At which strain along [0001] under uniaxial stress does the minimum optical phonon frequency of LiAlO2 (R-3m) reach 273.47 cm⁻¹, within 3.00 cm⁻¹? PBEsol calculations in VASP answer this. Calculations are available only at -4.5, -3, -1.5 and 0 %.

Starting at 0 %, the value is 256.65 cm⁻¹. An extreme setting was tried first and returned a value below the target. The search continues on the one side left, with -1.5 %, which gives 274.55 cm⁻¹. That result meets the target of 273.47 cm⁻¹ within the tolerance. The search stops after two runs.